The question: which of 11 crystals of space group P3m1 that contain sulfur has an elastic constant C33 of 110.31 GPa, within 2.00 GPa? The elastic constant C33 is calculated with MACE-MPA-0 in MACE 0.3.16, one candidate at a time.

The mean nearest-neighbour distance of every candidate is known from earlier calculations. Here they are.

| candidate | mean nearest-neighbour distance (Å) |
|---|---|
| Zn3HgSe2S2 | 2.4468 |
| Mg2Cd2TeS3 | 2.5470 |
| Hg6TeSe4S | 2.7033 |
| MgZn2S3 | 2.3799 |
| Cd6TeSe4S | 2.6868 |
| Zn5HgTeS5 | 2.4082 |
| MgZn2HgS4 | 2.4104 |
| Zn6TeSe4S | 2.4722 |
| ZnPbSeS | 2.5443 |
| Mg8TeSe3S4 | 2.5291 |
| MgHg3S2O2 | 2.3279 |

Earlier results on crystals of space group P3m1 that contain sulfur help here. Where the mean nearest-neighbour distance is larger, the elastic constant C33 is mostly lower. The next candidate is chosen on this basis.

We start with Hg6TeSe4S. The result is 65.17 GPa.

Too low. The next choice is Mg8TeSe3S4, whose mean nearest-neighbour distance is smaller, at 2.5291 Å. Its result is 81.92 GPa.

Below the target, so we move to a smaller mean nearest-neighbour distance. MgZn2HgS4 (2.4104 Å) yields 109.68 GPa.

This crystal is the one sought. The search took three runs.